**Tuning the uniaxial stress of TiN (rock salt) through the strain along [001] under uniaxial stress**

At which strain along [001] under uniaxial stress does the uniaxial stress of TiN (rock salt) reach 6.9 GPa, within 2.0 GPa? We answer this with a series of PBE calculations in CP2K. Only the settings -3, -1.5, +1.5 and +3 % were available for the calculations, and any answer must be drawn from them.

At -3 %, the initial run gives -19.0 GPa. The value so far was too low. Because more stretching needs more tensile stress, the next run used +1.5 %, which gave 7.0 GPa. This meets the target of 6.9 GPa within the tolerance, and the search stops.